Question: which pressure brings the mean nearest-neighbour distance of SrHfCu2Sb4 (P4mm) to 2.8042 Å, within 0.0030 Å? Method: PET-MAD-S 1.6 in UPET. Calculations can be run at 0, 2, 4 and 6 GPa and at no other settings.

Starting at 0 GPa gives a value of 2.8561 Å. The value so far is too high. It is known that pressure usually brings the atoms closer together. The next setting is therefore 4 GPa. It gives 2.8188 Å. A straight line through the last two runs reaches the target at about 5.6 GPa. The nearest available setting is 6 GPa. It gives 2.8035 Å. The result meets the target within the tolerance. No further runs are needed.